The mean nearest-neighbour distance of TiWAsP (Imm2) should come to 2.4396 Å (tolerance 0.0009 Å). The thickness of a film with (010) faces is varied, and each setting is calculated with PET-OMAD-S in UPET. Calculations are limited to 5, 6.6, 8.3 and 9.9 Å.

Starting at 9.9 Å, the calculation gives 2.4430 Å. With the first run at the end of the range and the result too high, the search can only go one way. 6.6 Å comes next and gives 2.4377 Å. Since the target falls between 6.6 Å and 9.9 Å, the next run is at 8.3 Å, between them: 2.4399 Å. This meets the target of 2.4396 Å. Search ends.